We want to find the thickness of a film with (001) faces at which InN (rock salt) has a mean nearest-neighbour distance of 2.2625 Å, give or take 0.0030 Å. To do so, we run calculations with CHGNet 0.3.0 in the chgnet package. Only the following settings can be computed: 4.6, 7, 9.3 and 11.6 Å.

At 9.3 Å, the starting point, the result is 2.2701 Å. Since the result lies above the target and one run says nothing about the trend, a second run follows at 7 Å. The result is 2.2616 Å. That result lies within the tolerance, and the search ends here, after two runs.